Out of 9 crystals that contain germanium, which one has an effective electron mass of 0.29 mₑ, to within 0.04 mₑ? I calculated the candidates one by one with mBJ in VASP. For the structures themselves, a relaxation with PBEsol was done first, and these calculations start from it.

Here is the minimum direct gap for each candidate, taken from earlier calculations:

```
candidate  structure  minimum direct gap (eV)
TiGe3O8         C2/m                     3.34
SiGe4Sn           C2                     0.84
Zn4SiGeO8        I-4                     4.42
SiGeSn2O8       Pmmm                     2.89
HfSiGe2O8         C2                     7.22
GeSnO4        Pmn2_1                     2.75
HfGe2SnO8       Cmm2                     3.57
ZrTiGe2O6       I4mm                     3.27
ZnSi2GeO6         R3                     5.40
```

Earlier results for crystals that contain germanium suggest that a larger minimum direct gap usually goes with a larger effective electron mass, and we use that to guide the choice.

The first candidate, HfGe2SnO8, gives 0.36 mₑ. Too high, so the next choice is TiGe3O8, whose minimum direct gap is smaller at 3.34 eV. The result is 1.65 mₑ. TiGe3O8 does not follow the rule of thumb: its result is further from the target. So other factors besides the minimum direct gap play a role. Since the result is too high, I moved to a crystal with a smaller minimum direct gap, namely SiGe4Sn (0.84 eV), which gives 0.11 mₑ. This is too low. Going to a larger minimum direct gap leads to GeSnO4, at 2.75 eV, which gives 0.27 mₑ. With this result the crystal counts as a match for 0.29 mₑ, and no further candidates need to be checked.